We want to find the pressure at which Li2InSn (Heusler) has a mean nearest-neighbour distance of 2.8256 Å, give or take 0.0070 Å. To do so, we run calculations with r2SCAN in VASP 6.6.1. It helps to keep in mind that the calculations cover just 0, 2, 4, 6 and 8 GPa, and nothing beyond these settings.

We begin at 8 GPa, which gives 2.7923 Å. With the current result too low, physics offers a clear hint: pressure usually brings the atoms closer together. Following that hint, the search moves to 6 GPa, which gives 2.8225 Å. The target of 2.8256 Å has now been reached closely enough, and the search finishes after two runs.